Goal: a band gap of 3.30 eV, with a tolerance of 0.10 eV. Candidates: 11 crystals of space group P1. Method: PBEsol in GPAW, one crystal per run.

For all candidates, the mean atomic mass is available beforehand:

```
candidate    mean atomic mass (u)
Ta2NbW3C5                      97
Mg3ZnCd4O8                     45
GeSnTeS3                       69
Si10Ge5C                       41
ZrSi2GeN4O2                    31
TeH2O3                         30
Hf2Sn2SeS7                     75
ZnCu2SiSe3S                    61
Cu3SbS4                        55
Zn6As2PBr3                     68
TaNb3N4O4                      48
```

For crystals of space group P1, a higher mean atomic mass has mostly come with a smaller band gap in earlier results, and the choice uses this.

TeH2O3 comes first, with a band gap of 3.42 eV.

The last result is above the target, so the search moves to a higher mean atomic mass. ZrSi2GeN4O2, with 31 u, gives 3.30 eV.

The search ends here, after two runs. This crystal is the one sought.